### Sheets that contain tellurium: looking for a given minimum direct gap

Using r2SCAN+D3(BJ) in VASP, we calculate the minimum direct gap of candidates from a set of 13 sheets that contain tellurium, one at a time, until one lies within 0.1 eV of 1.2 eV.

From earlier calculations we already know the mean nearest-neighbour distance of every candidate. The values are collected here:

\begin{tabular}{lrr}
\hline
candidate & form & mean nearest-neighbour distance (Å) \\
\hline
In6Te2Se3S & single layer & 2.65 \\
Sn4TeSe4S3 & single layer & 2.66 \\
Bi2Te2S & turned 180°, Te over Te & 3.01 \\
Ga2InTeSe2 & single layer & 2.53 \\
Bi2Te2Se & turned 180°, Te over Te & 3.02 \\
W2TeSe3 & single layer & 2.56 \\
CdMoTeO6 & single layer & 1.86 \\
BiSb3Te3S3 & 2 layers & 2.80 \\
ZnSnTe2 & parallel, Te over a hollow & 2.71 \\
InTe & 3 layers & 2.81 \\
Hg4TeSO8 & single layer & 1.81 \\
Sc2BiSbTe6 & single layer & 2.94 \\
GaTeCl & 2 layers & 2.33 \\
\hline
\end{tabular}

We can use a trend from earlier results here. For sheets that contain tellurium, those with a larger mean nearest-neighbour distance mostly have a smaller minimum direct gap.

We start with In6Te2Se3S, which gives 2.0 eV. That is too high, so we move to a crystal with a larger mean nearest-neighbour distance: Bi2Te2S, at 3.01 Å. It gives 1.3 eV. This crystal meets the target of 1.2 eV within the tolerance, so we stop after two runs.